Target: lattice parameter a of 3.99 Å for Al4SbAsP2 (Pmm2), within 0.01 Å. Setting to vary: pressure. Calculations with PBEsol in VASP. Settings are limited to 0, 2, 4 and 8 GPa. Other values cannot be run.

First run at 0 GPa: 4.03 Å. 4 GPa is next, because pressure usually shortens the lattice parameters and the value so far is too high. It gives 3.96 Å. From a straight line through the last two results: about 2.3 GPa. Nearest setting, 2 GPa, gives 3.99 Å. This is within the tolerance of the target. The search ends.